Find, with PBEsol in VASP 6.6.1, the biaxial strain in the (10-10) plane that gives InN (wurtzite) a maximum zone-centre phonon frequency without LO shift of 565.8 cm⁻¹ within 0.9 cm⁻¹. Runs are possible only at -0.75, 0, +0.75 and +1.5 %.

Start at 0 %, which gives 560.4 cm⁻¹.

Too low, so a probe at −0.75 % follows and gives 565.9 cm⁻¹.

This matches 565.8 cm⁻¹ within the tolerance. The search ends after two runs.

Between the runs, an interpolation puts exactly 565.8 cm⁻¹ at about −0.736 %.